Finding a crystal with a chosen elastic constant C11 among crystals that contain magnesium

The aim is to find, among 12 crystals that contain magnesium, one whose elastic constant C11 comes to 195.5 GPa, within 7.0 GPa. I ran MACE-MPA-0 in MACE for one candidate at a time.

Each candidate's formation energy is known from earlier calculations and is given in the following table.

\begin{tabular}{lrr}
\hline
candidate & structure & formation energy (eV/atom) \\
\hline
Mg2Zn2Ge3SnO12 & R3 & -1.970 \\
MgAlAu2 & P6\_3/mmc & -0.491 \\
Mg2Hf & cubic Laves & 0.216 \\
Ca2MgO3 & P-3m1 & -2.942 \\
Mg6TeSeO12 & R-3 & -2.185 \\
Mg2ZnCdSe4 & I-42m & -0.960 \\
SrMgO2 & P4/mmm & -2.503 \\
Mg2HgTe2Se & I-4m2 & -0.745 \\
Mg2SiSnN4 & I-4 & -0.780 \\
Mg2Sc6N & Fm-3m & -0.440 \\
MgNi2Ge & Heusler & -0.288 \\
Mg4SiPb & R3m & 0.055 \\
\hline
\end{tabular}

I chose candidates using a trend from earlier results for crystals that contain magnesium. Within this group, a higher formation energy is mostly accompanied by a lower elastic constant C11. I started with Mg6TeSeO12, whose elastic constant C11 came out as 235.8 GPa. That is too high, so I moved to a crystal with a higher formation energy: Mg2Zn2Ge3SnO12, at -1.970 eV/atom. It gave 302.4 GPa. The result for Mg2Zn2Ge3SnO12 moved away from the target, against the rule of thumb, so the formation energy is not all that counts here. I carried on with the search regardless. To bring the value down, I turned to a crystal with a higher formation energy. That was MgAlAu2, at -0.491 eV/atom, which gave 161.2 GPa. From a linear estimate through the last two results, the target lies near a formation energy of -0.850 eV/atom. The closest remaining candidate is Mg2SiSnN4, at -0.780 eV/atom. It gave 195.5 GPa. This crystal is the one I was looking for, so the search ends here.